The maximum zone-centre phonon frequency without LO shift of NiO2 (single layer) is to be brought to 629 cm⁻¹, within 2 cm⁻¹, by choosing the biaxial strain in its plane. Each run is a PBEsol calculation in Quantum ESPRESSO 7.5. The runs are restricted to -1.5, 0, +1.5 and +3 %, and no other settings are available.

The first run, at 0 %, gives 663 cm⁻¹. Too high, but the direction cannot be judged from one point. A second run at -1.5 % gives 675 cm⁻¹.

A linear estimate from the last two runs puts the target near +4.2 %. We take the closest setting, +3 %, and obtain 630 cm⁻¹. That is close enough to the target, so we stop here.

The following table sets out each run in turn, in the order in which the calculations were made.

```
strain (%)  max. phonon at Γ, no LO shift (cm⁻¹)
0                                            663
-1.5                                         675
3                                            630
```